Finding the thickness of a film with (001) faces at which NiCu (C2/m) reaches a target mean nearest-neighbour distance

The question here is the thickness of a film with (001) faces at which the mean nearest-neighbour distance of NiCu (C2/m) comes to 2.4947 Å, within 0.0008 Å. It is answered by calculations with EAM in LAMMPS 22 Jul 2025. Calculations can be done at 4.2, 8.5, 12.7 and 17 Å and at no other setting.

A first calculation at 12.7 Å yields 2.4929 Å.

Too low as it stands, the result leaves the direction open, so a second run is made at 17 Å, giving 2.4949 Å. With this value the target of 2.4947 Å is met, and no further run is needed.